Calculations with revTPSS in VASP determine the Fermi velocity of 10 crystals that contain manganese, one at a time, until one comes to 3.06 ×10⁵ m/s, within 0.10 ×10⁵ m/s. All calculations use crystal structures relaxed previously with PBE.

The mean atomic mass is already known for each candidate:

```
candidate   structure  mean atomic mass (u)
Mn2TeS            R3m                  67.4
MnZn3           P-6m2                  62.8
Mn2ZnAu        P4/mmm                  93.1
Mn3Ge      Cu3Au type                  59.4
Mn2ZnCd        P4/mmm                  71.9
Mn2CdHg       Heusler                 105.7
Mn2ZnAg        P4/mmm                  70.8
MnTe        NiAs type                  91.3
Mn2ZnPd        P4/mmm                  70.4
Mn2ZnCu        P4/mmm                  59.7
```

Earlier data on crystals that contain manganese show that the Fermi velocity is mostly higher where the mean atomic mass is higher. This holds for crystals that contain manganese and directs the search.

1. For MnZn3, the first candidate, the Fermi velocity comes out as 3.98 ×10⁵ m/s.
2. With the value too high, the next candidate is Mn3Ge, with a lower mean atomic mass (59.4 u). It yields 1.81 ×10⁵ m/s.
3. A straight line through the last two points suggests a mean atomic mass of about 61.4 u, so Mn2ZnCu, with 59.7 u, is next. It gives 3.49 ×10⁵ m/s.

Expected range for the mean atomic mass: 59.4 u to 59.7 u, from the results so far and the search rule. Target: 3.06 ×10⁵ m/s. No untried candidate falls inside this range. Nearest computed value: 3.49 ×10⁵ m/s, for Mn2ZnCu.